Pressure as a means of fixing the volume per atom of ZrTiS4 (P-3m1)

The question is at which pressure the volume per atom of ZrTiS4 (P-3m1) comes to 20.480 Å³ to within 0.050 Å³. It is answered by calculations with optB88-vdW in SIESTA. Calculations can be carried out at the following settings only: 0, 0.5, 1, 1.5 and 2 GPa.

First setting: 0 GPa. Result: 20.968 Å³.

At this stage the result is too high, and pressure lowers the volume per atom. Setting 1 GPa is therefore run next. It gives 20.454 Å³.

This is within the tolerance, and the search ends.

By interpolation between the runs, the setting for exactly 20.480 Å³ is about 0.949 GPa.